**Identification of a crystal with a specified elastic constant C11 among crystals of space group P3m1**

From a set of 14 crystals of space group P3m1, a crystal with an elastic constant C11 of 147 GPa, allowing a deviation of 10 GPa, is to be found. Each candidate is calculated individually in MACE at the MACE-MPA-0 level. Values of volume per atom from earlier calculations are given for each candidate in the following table.

| candidate | volume per atom (Å³) |
|---|---|
| Co3Ru2W | 12.95 |
| Co3Cu2Pd | 12.18 |
| Hf2NbSiC4 | 14.36 |
| EuSnN2 | 17.94 |
| AlBPN | 11.74 |
| HfCo2Cu | 13.91 |
| Al2CoNi | 12.95 |
| Cd2TeSe | 33.50 |
| ZnCd2Te3 | 34.41 |
| Co3Rh2Ru | 12.74 |
| Al5NiCuPt2 | 16.63 |
| NaLiNbO2 | 13.30 |
| Co3PdPt2 | 13.68 |
| AlCoCu | 12.18 |

Candidates are selected using a trend found in earlier results for crystals of space group P3m1: those with a larger volume per atom mostly have a lower elastic constant C11.

A first calculation is made for Al2CoNi, yielding 208 GPa. A larger volume per atom is sought in the next candidate because the last result lies above the target. This leads to Al5NiCuPt2, with 16.63 Å³, which gives 142 GPa. With this result inside the tolerance, the crystal is identified as the one sought, after two runs.